## Finding the biaxial strain in the (0001) plane at which Li2NbBiO6 (R-3) reaches a set mean nearest-neighbour distance

The aim is the biaxial strain in the (0001) plane at which the mean nearest-neighbour distance of Li2NbBiO6 (R-3) comes to 2.0056 Å, within 0.0010 Å. The runs use PBE in SIESTA 5.4.2. The accessible settings are limited to -1, -0.5, 0, +0.5 and +1 %.

At -0.5 %, the first run yields 1.9989 Å. It is known that stretching a crystal usually moves its atoms apart. The value so far is too low, so the search continues with +0.5 %, which yields 2.0120 Å.

A straight line through the last two runs reaches the target at about +0.01 %. The nearest available setting, 0 %, gives 2.0050 Å. This matches the target within the tolerance. The search ends here, after three runs.